Using Quantum ESPRESSO with PBE+D3(BJ), the band gap is calculated for one candidate at a time, to find which of 10 crystals that contain silicon has a value of 2.2 eV, within 0.1 eV. The crystal structures used here had been relaxed beforehand with a different method, PBEsol.

The mean atomic mass of each candidate is already known and is listed in the table below.

```
candidate  structure  mean atomic mass (u)
Si2SnO6         C222                  30.1
CdAuSi          Fmmm                 112.5
SiSnS4           I-4                  45.8
SiGeO4         F-43m                  27.5
Si2GeSnO8      P-4m2                  31.3
SiGeO4       P-42_1m                  27.5
SiPbS4           I-4                  60.6
SiC           P6_3mc                  20.0
Ge2SiN4       P2_1/m                  32.8
InSi       rock salt                  71.5
```

Earlier results for crystals that contain silicon show that those with a higher mean atomic mass mostly have a lower value of the band gap. This was used to guide the choice of candidates.

1. The search starts with Si2GeSnO8, which gives 3.4 eV.
2. The value is too high. The next choice is therefore SiPbS4, which has a higher mean atomic mass of 60.6 u, and its result is 0.9 eV.
3. A straight line through the two latest results points to a mean atomic mass near 45.4 u. The remaining candidate closest to this is SiSnS4 (45.8 u). The calculation yields 2.2 eV.

Since this lies within the tolerance, this crystal is the one being searched for.